At which strain along [111] under uniaxial stress does the lattice thermal conductivity at 300 K of BP (zinc blende) come to 522.4 W/(m K), within 2.0 W/(m K)? This was answered with PBEsol calculations in GPAW 26.7.0. Runs were possible only at -1, -0.5, 0, +0.5 and +1 %.

At +1 %, the first run gave 476.7 W/(m K).

Run 1, at the end of the range, fell short of the target. The search therefore continued on the one remaining side with +0.5 %, which gave 492.6 W/(m K).

A straight line through the last two runs reached the target at about -0.44 %. The nearest available setting, -0.5 %, gave 517.6 W/(m K).

The result moved toward the target but fell short. A run further on, at -1 %, gave 526.1 W/(m K).

No setting met the tolerance. The target of 522.4 W/(m K) lay between the results for -1 % and -0.5 %, two neighbouring settings, but neither result came within the tolerance. The closest was -1 %, at 526.1 W/(m K). A linear interpolation between the two results reached the target at about -0.78 %.